At which shear strain between [11-20] and [1-100] does Y2CN2O2 (P-3m1) have a mean nearest-neighbour distance of 1.782 Å? A deviation of up to 0.001 Å is accepted. The search uses SCAN+rVV10 calculations run in VASP. No runs can be made at settings other than 0, +2.25, +4.5 and +6.75 %.

Run 1: 0 %. Result: 1.792 Å. Run 1 used the outermost setting. The value was above the target. Settings past this end do not exist. The search therefore continues inward with +2.25 %. This run gives 1.789 Å.

A linear estimate from the last two runs gives about +7.5 %. The closest setting available is +6.75 %. The run there gives 1.782 Å. The target of 1.782 Å is met within the tolerance. The search stops here.